# Finding a target Young's modulus among crystals that contain molybdenum

Among 12 crystals that contain molybdenum, I searched for one with a Young's modulus within 4 GPa of 60 GPa, calculating the candidates one at a time with r2SCAN+rVV10 in the unnamed plane-wave code.

For each candidate, the mean nearest-neighbour distance is already known from earlier calculations. I collect these values in the following table.

| candidate | structure | mean nearest-neighbour distance (Å) |
|---|---|---|
| WMoSe2S2 | P-6m2 | 2.4670 |
| MoTe2 | P6_3/mmc | 2.7207 |
| MoO3 | Pnma | 1.7552 |
| W3MoTe8 | P-6m2 | 2.7221 |
| Mo3Te5Se | R3 | 2.5845 |
| MoSe2 | P6_3/mmc | 2.5276 |
| WMoO4 | P-6m2 | 2.0288 |
| MoTeSe | P6_3mc | 2.5991 |
| WMoSe2S2 | P3m1 | 2.4678 |
| Mo4Te3Se4S | P3m1 | 2.5622 |
| AlOs2Mo | Heusler | 2.6420 |
| MoTe2 | CdI2 type | 2.7335 |

For crystals that contain molybdenum, earlier results indicate that a larger mean nearest-neighbour distance mostly goes with a smaller value of Young's modulus, and I chose the candidates with this in mind.

I started with MoTeSe, which gives 79 GPa. The result lies above the target, so the next candidate was MoTe2 (P6_3/mmc), with a larger mean nearest-neighbour distance of 2.7207 Å. Its result is 71 GPa. Since the result is too high, the next candidate has a larger mean nearest-neighbour distance. I chose MoTe2 (CdI2 type) (2.7335 Å), which gives 58 GPa. This crystal meets the target of 60 GPa, and I ended the search here.